It is asked at which shear strain between [001] and [100] the band gap of ZrHf3O8 (Cmmm) reaches 3.730 eV, within 0.004 eV. The question is answered by calculations with PBE in Quantum ESPRESSO. The settings open to calculation are restricted to 0, +1.8, +3.6 and +5.4 %.

The first run, at 0 %, gives 3.740 eV.

The first run was made at the outermost setting available, and the value it gave lies above the target. Only settings on one side therefore remain, and the next run is made at +1.8 %, which gives 3.730 eV. With this result the target of 3.730 eV is reached within the tolerance, and the search is ended.